Here the question is which of 9 crystals of space group Pm reaches a shear modulus of 58 GPa, within 2 GPa. The candidates are calculated with SevenNet-0 in SevenNet 0.13.0, one at a time.

The table below lists the formation energy of each candidate, taken from earlier calculations.

```
candidate	formation energy (eV/atom)
Zn3Pt3Sn2	-0.438
Mg3Zn2CdS6	-1.071
Zn2Hg2Te3Se	-0.350
NiPtRu2Si4	-0.629
Mn3CoB4	-0.444
ZrTiNb2Si4	-0.763
CuPb3Te2Se2	-0.339
Cu5PdSn2	-0.115
NiRu3Si4	-0.616
```

In earlier results for crystals of space group Pm, the formation energy and the shear modulus have mostly moved in opposite directions, so that a higher formation energy usually means a lower shear modulus. We follow this pattern when choosing the next candidate.

1. The first candidate is NiPtRu2Si4, with a shear modulus of 53 GPa.
2. Below the target: a lower formation energy is needed, and ZrTiNb2Si4, at −0.763 eV/atom, gives 57 GPa.

This matches the target within the tolerance, so this crystal is the one we were looking for.